Tuning the mean nearest-neighbour distance of ZnS (P6_3mc) by strain along [0001] under uniaxial stress

Target: a mean nearest-neighbour distance of 2.3599 Å (within 0.0006 Å) for ZnS (P6_3mc). The strain along [0001] under uniaxial stress is varied and each setting is calculated with SevenNet-l3i5 in SevenNet. The answer is limited to the computed settings, which are -1, 0, +1 and +2 %.

At +1 %, the starting point, the result is 2.3619 Å. So far the value is too high. It is known that stretching a crystal usually moves its atoms apart. Accordingly -1 % is tried next and yields 2.3522 Å. Runs at -1 % and +1 % bracket the target. A run at 0 % gives 2.3599 Å. The result lies within the tolerance, and the search stops here.